### On the pressure required for a given volume per atom of Cs2TiCu2Se4 (P4_2/mcm)

For Cs2TiCu2Se4 (P4_2/mcm), the pressure is sought at which the volume per atom comes to 25.487 Å³, within 0.070 Å³. Each run is a calculation with PBEsol in SIESTA 5.4.2. The set of settings at which calculations were possible is limited to 0, 0.5, 1, 1.5 and 2 GPa.

At 0.5 GPa, the initial run yields 26.191 Å³. The search has so far produced a value that is too high. As pressure lowers the volume per atom, the next run is made at 1 GPa, which returns 25.836 Å³.

On a linear estimate from the last two points, the target should be reached at roughly 1.49 GPa. At 1.5 GPa, the nearest setting available, the calculation gives 25.501 Å³. This value meets the target of 25.487 Å³ within the tolerance, so no further runs are required.

The runs described above are collected in the following table, in the order in which they were carried out.

```json
[
  {"pressure (GPa)": 0.5, "volume per atom (Å³)": 26.191},
  {"pressure (GPa)": 1, "volume per atom (Å³)": 25.836},
  {"pressure (GPa)": 1.5, "volume per atom (Å³)": 25.501}
]
```